Steering Sc2Ta2GaAs (F222) towards a target density through the biaxial strain in the (010) plane

We set out to find which biaxial strain in the (010) plane gives Sc2Ta2GaAs (F222) a density of 8.86 g/cm³, within 0.02 g/cm³, by calculating with PBE in the unnamed plane-wave code. Only certain settings are open to the calculations here, namely -1.6, -0.8, 0, +0.8 and +1.6 %.

The opening run is made at 0 % and returns 9.04 g/cm³.

So far the value is too high. Since stretching a crystal usually lowers its density, the next setting to try is +0.8 %, which gives 8.94 g/cm³.

Drawing a straight line through the two most recent results puts the target near +1.44 %. We run at +1.6 %, the closest setting on offer, and get 8.85 g/cm³.

The result is within the tolerance, so the search finishes after three runs.

The table that follows brings together every run mentioned so far, in the order in which it was made.

| strain (%) | density (g/cm³) |
|---|---|
| 0 | 9.04 |
| 0.8 | 8.94 |
| 1.6 | 8.85 |